For RbKTiCl6 (F-43m), the strain along [001] under uniaxial stress is sought at which the volume per atom equals 26.583 Å³ to within 0.006 Å³. The calculations employ PBEsol and were run in CP2K. The runs are restricted to -0.5, 0, +0.5 and +1 %, and no other settings are available.

The initial run was made at 0 % and produced 26.493 Å³. It is established that stretching a crystal usually gives it more volume. Given that the value so far is too low, the next setting to examine is +0.5 %, and its result is 26.539 Å³. On a straight-line estimate through the last two results, the target lies at about +0.98 %. The next run was therefore made at +1 %, the nearest possible setting, and gave 26.582 Å³. This value agrees with the target of 26.583 Å³ within the tolerance, and the search ends here.